Dependence of the change in volume per atom of NaMnPO4 (Pnma) on pressure

For NaMnPO4 (Pnma), we seek the pressure giving a change in volume per atom of −11.0 %, with a tolerance of 0.4 %, from MACE-MPA-0 calculations carried out in MACE 0.3.16. Calculations are available only at 3, 6, 9 and 12 GPa.

At 6 GPa, the first calculation yields −6.2 %. Since the result exceeds the target and the direction of change is not yet known, a second run follows at 3 GPa, yielding −3.4 %.

The linear estimate from the last two runs places the target near 11.1 GPa. We run at 12 GPa, the closest available setting, and obtain −10.8 %. With this, the search for −11.0 % is complete after three runs.